# Ti2I3Cl3 (Pm): finding the share of I replaced by Br for a given formation energy

Problem: at which share of I replaced by Br does the formation energy of Ti2I3Cl3 (Pm) reach -1.779 eV/atom, to within 0.010 eV/atom? This is answered by calculations with optB88-vdW in SIESTA. Calculations can only be run at the following settings: 0, 33.3, 66.7 and 100 %.

We start at 33.3 % and obtain -1.716 eV/atom. This is too high, and one run does not show which way to go, so a second run is made at 66.7 %. It gives -1.783 eV/atom. This is within the tolerance of the target, so the search ends here. Exactly -1.779 eV/atom corresponds, by interpolation, to about 64.7 %.